Finding the pressure at which CsPbI3 (cubic perovskite) reaches a target mean nearest-neighbour distance

The aim of this numerical experiment is to find the pressure at which the mean nearest-neighbour distance of CsPbI3 (cubic perovskite) reaches 3.3527 Å, within 0.0100 Å, using PBE calculations in VASP. Within the present set of calculations, the setting can take only the values 0, 1, 2, 3 and 4 GPa, and values in between are not accessible.

The search opens with a run at 3 GPa, which gives 3.3062 Å. As the current result is too low and pressure usually brings the atoms closer together, the search continues on the side this indicates, with 1 GPa. That run gives 3.4019 Å.

A linear estimate based on the two latest runs puts the target near 2.0 GPa. Running at 2 GPa, the nearest available setting, we obtain 3.3493 Å. Since this falls inside the tolerance, the search ends, after three runs in total.

The complete sequence of runs, from the first to the last, is given in the following table.

| pressure (GPa) | mean nearest-neighbour distance (Å) |
|---|---|
| 3 | 3.3062 |
| 1 | 3.4019 |
| 2 | 3.3493 |